# Screening crystals that contain strontium by shear modulus

One at a time, candidates from 11 crystals that contain strontium are calculated with PBEsol in VASP until one shows a shear modulus of 62 GPa, within 3 GPa.

From earlier calculations, the formation energies of the candidates are as follows.

```
candidate          formation energy (eV/atom)
SrZr2PbO6 (Cmmm)                        -2.98
Sr2SiGeO6 (Pmma)                        -2.63
SrPdO2 (P4/mmm)                         -1.71
Sr2BIN2 (R-3m)                          -1.39
SrCa (P4/mmm)                            0.01
SrCaCu4Si4 (Cmmm)                       -0.42
SrPb3F8 (Pm-3m)                         -2.76
SrPH (R3m)                              -0.78
SrAg2S2 (P-3m1)                         -0.91
Ba4Sr2H3N3 (C2/m)                       -0.65
RbSr2AsI2 (P-6m2)                       -1.46
```

Since earlier results for crystals that contain strontium mostly pair a higher formation energy with a lower shear modulus, the candidates are chosen accordingly. The search starts with SrAg2S2, which gives 27 GPa. Since the value is too low, SrPdO2 is chosen next for its lower formation energy of -1.71 eV/atom. It yields 61 GPa. It is thus the crystal that was looked for.